We are given 10 crystals that contain ruthenium and wish to find one whose degree of spin polarisation near the Fermi level lies within 3.00 % of 28.29 %. The degree of spin polarisation near the Fermi level is computed for a single candidate at a time, with LAK in VASP. It should be borne in mind that the atomic positions and cell shapes come from a prior relaxation with PBEsol.

The known mean atomic masses of the candidates are these.

| candidate | structure | mean atomic mass (u) |
|---|---|---|
| Co3RuSi4 | R3 | 48.8 |
| FeRu2Sn | Heusler | 94.2 |
| KCeRu2O6 | P4/mmm | 47.7 |
| IrRu | Cmmm | 146.6 |
| CoNiRu2 | P2/m | 79.9 |
| RuWO5 | I4mm | 52.1 |
| Hf2VRu2N5 | I4/mmm | 68.0 |
| Sr2ZrRuO6 | P4/mmm | 46.4 |
| Co2NiRu | P3m1 | 69.4 |
| La2AlRuO6 | P4/mmm | 50.2 |

Among crystals that contain ruthenium, a higher mean atomic mass has mostly gone with a lower degree of spin polarisation near the Fermi level in earlier results, and this guides which candidate to try.

For the first candidate, KCeRu2O6, we obtain a degree of spin polarisation near the Fermi level of 35.49 %.

The result is above the target. The next candidate should have a higher mean atomic mass, and RuWO5, at 52.1 u, gives 35.00 %.

Since the value is too high, we choose Hf2VRu2N5, with a higher mean atomic mass of 68.0 u, and obtain 64.20 %.

Contrary to the rule of thumb, Hf2VRu2N5 takes us further from the target. Clearly the mean atomic mass does not settle the matter alone, and we continue. To bring the value down, we move to FeRu2Sn, whose mean atomic mass of 94.2 u is higher. Its result is 4.40 %.

Drawing a straight line through the two most recent results, we expect the target near a mean atomic mass of 83.7 u. The closest remaining candidate is CoNiRu2, at 79.9 u, which yields 25.99 %.

That matches the target of 28.29 %, so this crystal is the one sought.